Which strain along [0001] under uniaxial stress gives ScAlInN3 (P3m1) the wanted elastic constant C11

The target is an elastic constant C11 of 402.4 GPa for ScAlInN3 (P3m1), within 0.7 GPa, and the setting to find is the strain along [0001] under uniaxial stress. The runs used PBEsol in Quantum ESPRESSO 7.5. The setup allows runs at 0, +1, +2 and +3 % and at no other settings.

The first setting is 0 %. The result is 406.7 GPa. With the first run at the limit of the range giving a value that was too high, every remaining setting lies on one side of it. Next in line was +1 %, which gave 402.4 GPa. That is close enough to 402.4 GPa, so no further runs are needed.